Adjustment of the minimum direct gap of GeTe (R3m) by variation of pressure

At which pressure does GeTe (R3m) attain a minimum direct gap of 0.670 eV, within 0.020 eV? The question was addressed by a series of PBEsol calculations in Elk 10.4.9. These calculations start from structures relaxed with a different method, r2SCAN. Only the settings 0, 1, 2, 3 and 4 GPa can be used for the runs.

The first setting tested was 0 GPa, giving 0.746 eV.

The first run was made at the extreme end of the available settings, and its result was too high. Only settings on one side therefore remain, and 1 GPa was taken next. It gave 0.678 eV.

The target of 0.670 eV is thereby met within the tolerance, and the search was stopped.